**Which biaxial strain in the (001) plane gives the minimum direct gap we want for ZnTe (zinc blende)**

This search looks for the biaxial strain in the (001) plane at which the minimum direct gap of ZnTe (zinc blende) hits 1.16 eV to within 0.01 eV, using PBEsol as implemented in VASP 6.6.1. Runs are possible only at 0, +0.8, +1.6 and +2.4 %.

At 0 % the result is 1.24 eV. Because the first run already used an extreme setting and its value was too high, the search can only move in one direction. We tried +1.6 % next, which gives 1.09 eV. A linear estimate from the last two runs points to about +0.85 %. We run at the closest available setting, +0.8 %, and get 1.16 eV. That meets the target of 1.16 eV within the tolerance, so no further runs are needed.